This search covers 8 crystals of space group Fd-3m that contain nitrogen. The goal is a transverse speed of sound of 3.63 km/s, within 0.06 km/s. Each candidate is calculated in turn with PET-OMat-S in UPET.

The table below gives the known mean atomic mass of every candidate.

```
candidate,mean atomic mass (u)
TiCrN2,32
YScN2,40
Zr3N4,47
NbCrN2,43
Hf3N4,84
Sn3N4,59
Ge3N4,39
Si3N4,20
```

Earlier results for crystals of space group Fd-3m that contain nitrogen show a trend. Those with a higher mean atomic mass mostly have a lower transverse speed of sound. This trend guides the choice of candidates.

The first crystal tried is Hf3N4, with a transverse speed of sound of 2.74 km/s. This is too low. So a crystal with a lower mean atomic mass is next: Zr3N4, with 47 u. It gives 3.74 km/s. This is too high. So a crystal with a higher mean atomic mass is next: Sn3N4, with 59 u. It gives 3.63 km/s. This crystal reaches 3.63 km/s within the tolerance. The search stops here.